### Identification of a crystal of prescribed transverse speed of sound among crystals that contain tellurium

Which of 12 crystals that contain tellurium has a transverse speed of sound of 1.85 km/s, within 0.07 km/s? The transverse speed of sound is calculated with MACE-MPA-0 in MACE 0.3.16, one candidate at a time. Earlier calculations have given the mean nearest-neighbour distance for every candidate. These values are collected below.

| candidate | structure | mean nearest-neighbour distance (Å) |
|---|---|---|
| Cs4TeSe5 | Cm | 2.96 |
| InAgTeSe | Pc | 2.70 |
| BaSrZnTeO6 | F-43m | 2.16 |
| KGdTe2 | R-3m | 3.25 |
| Mn2InCuTe4 | I-42m | 2.69 |
| SnPb2Te4 | Ama2 | 2.93 |
| CdHg3Te3S | Pmm2 | 2.75 |
| ZrTeO | P2_13 | 2.39 |
| Mg4Zn3HgTe6Se2 | Cm | 2.65 |
| Mg4TeS3 | Amm2 | 2.52 |
| Au4TeSe5 | I4/m | 2.75 |
| Sr2ZnTeO6 | Fm-3m | 2.14 |

The choice is guided by earlier results for crystals that contain tellurium, in which the transverse speed of sound is mostly lower where the mean nearest-neighbour distance is larger. Starting with CdHg3Te3S, the result is 1.41 km/s. As the value lies below the target, Mg4TeS3 is selected, having a smaller mean nearest-neighbour distance of 2.52 Å. It gives 2.36 km/s. A straight line through the last two results puts the target at a mean nearest-neighbour distance of about 2.64 Å. Of the remaining candidates, Mg4Zn3HgTe6Se2 comes nearest (2.65 Å) and gives 1.82 km/s. The crystal looked for is thus identified, its result matching the target of 1.85 km/s.